Setting the elastic constant C11 of AlN (wurtzite) by varying the pressure

Which pressure gives AlN (wurtzite) an elastic constant C11 of 390.12 GPa, within 2.00 GPa? We address this with PBEsol calculations in Quantum ESPRESSO 7.5. Calculations are available only at 0, 2, 4 and 8 GPa.

We begin with 8 GPa, which gives 412.49 GPa. The opening run, at an extreme setting, returns too high a value. This leaves settings on one side only. With 2 GPa, the result is 388.75 GPa. The search is complete after two runs, as this result lies within the tolerance.